Among 13 films that contain copper, the search is for one with an electron affinity of 4.10 eV within 0.07 eV, using PBE calculations in Quantum ESPRESSO, one candidate at a time.

Each candidate's band gap, known from earlier calculations, appears in the following table.

```
candidate,crystal structure,film,band gap (eV)
LiCuHBr(11-20),R3m,5.6 Å,2.371
AlInCu2O4(11-20),P-3m1,7.8 Å,0.286
CuBr(110),zinc blende,12.1 Å,1.157
GaCuSe2(110),I-42d,8.1 Å,0.993
MgTiCu2O4(010),C2/m,4.6 Å,0.236
ScCuS2(11-20),P3m1,9.4 Å,1.060
LaAlCu2O4(11-20),–,"8 Å, Al at the surface",2.107
RbCuTe(100),P4/nmm,4.7 Å,0.462
CuInS2(110),I-42d,9.9 Å,0.579
InCu3O2(0001),R-3m,9.8 Å,0.147
Cu2HgI4(101),I-42m,16.7 Å,0.787
CuCl(110),zinc blende,7.7 Å,1.724
AlIn2Cu3O6(010),C2/m,14.4 Å,0.272
```

In earlier results for films that contain copper, the electron affinity is mostly smaller where the band gap is larger. This is used to choose the next candidate.

Starting with CuCl(110), the calculation gives 3.56 eV. Since the result is below the target, the next candidate has a smaller band gap. The choice is ScCuS2(11-20) (1.060 eV), which gives 3.86 eV. Drawing a straight line through the two latest results gives a band gap of about 0.529 eV. Among the remaining crystals, CuInS2(110) (0.579 eV) is nearest, with a result of 4.50 eV. A straight line through the last two results puts the target at a band gap of about 0.880 eV. Of those left, Cu2HgI4(101) comes nearest (0.787 eV), and it gives 4.47 eV. This is too high, so a crystal with a larger band gap is next: GaCuSe2(110), with 0.993 eV. It gives 4.13 eV. That value lies close enough to 4.10 eV, and this crystal ends the search after five runs.